The mean nearest-neighbour distance of BaSrZr2S6 (P-6m2) depends on the pressure. We look for the pressure that gives 2.7277 Å, within 0.0010 Å. For this we run PBE calculations in VASP. Settings in between cannot be run. The allowed settings are 0, 0.5, 1 and 2 GPa.

We begin with 0 GPa. This gives 2.7338 Å. So far the result is too high. Since pressure usually brings the atoms closer together, we move to 1 GPa. The result is 2.7226 Å. The last two runs give a linear estimate of about 0.54 GPa. The nearest available setting is 0.5 GPa. There we get 2.7281 Å. The value lies within the tolerance. We stop after three runs.